The goal is a mean nearest-neighbour distance of 2.1009 Å, within 0.0010 Å, for AlIn3Cd2O8 (R-3m). The setting to adjust is the biaxial strain in the (0001) plane, and each run uses PBE in VASP 6.6.1. The settings that can be run are 0, +1.2, +2.4 and +3.6 %, and nothing in between.

At 0 %, the first run gives 2.0856 Å.
So far the result is too low, and it is known that stretching a crystal usually moves its atoms apart. The search therefore continues with +1.2 % and obtains 2.0940 Å.
The last two runs, joined by a straight line, point to about +2.2 %. At +2.4 %, the nearest setting available, the result is 2.1005 Å.
With this, the result is within the tolerance and we stop after three runs.